Our question is which of 13 crystals of four elements has a maximum zone-centre phonon frequency without LO shift equal to 487.05 cm⁻¹, within a tolerance of 20.00 cm⁻¹. We answer it by calculating one candidate at a time, with WC in SIESTA. Before we begin, it is helpful to see the mean nearest-neighbour distance of each candidate. The values in the table come from earlier calculations.

```
candidate  structure  mean nearest-neighbour distance (Å)
Li2AuAsS4      P-42m                               2.3211
CuSbSeO          R3m                               2.2553
TiTaCN        P4/mmm                               2.1666
BaSrHf2O6      Fm-3m                               2.2354
ScCuNF          P3m1                               1.9498
ZnCdTeSe        P3m1                               2.5572
BaCa2PbO      P4/mmm                               2.7171
Ca2ZrSnO6     P4/mmm                               2.1930
NbMnAlCo       F-43m                               2.5564
MgZnTeSe        Pmm2                               2.5763
HgPbTeSe        Pmm2                               2.7978
GaCuSeO          R3m                               2.1271
InCuNF          P3m1                               2.0329
```

For crystals of four elements, earlier results suggest a simple rule: where the mean nearest-neighbour distance is larger, the maximum zone-centre phonon frequency without LO shift is mostly lower. We let this rule guide the search. A first calculation is made for ZnCdTeSe. The result is 214.53 cm⁻¹. We are below the target, so we look for a smaller mean nearest-neighbour distance. The choice falls on CuSbSeO, with 2.2553 Å, which gives 287.01 cm⁻¹. This is too low, so we next choose a crystal with a smaller mean nearest-neighbour distance: InCuNF, whose mean nearest-neighbour distance is 2.0329 Å. It gives 570.72 cm⁻¹. From a straight line through the last two results we estimate a mean nearest-neighbour distance of about 2.0985 Å. The best match among the remaining crystals is GaCuSeO (2.1271 Å), for which we find 366.74 cm⁻¹. At this point the search has no crystal to propose. With 487.05 cm⁻¹ as the goal, the results so far and the rule we followed indicate a mean nearest-neighbour distance between 2.0329 Å and 2.1271 Å for the wanted crystal. None of the remaining candidates has a value in that range. For reference, the closest result was that of InCuNF, at 570.72 cm⁻¹.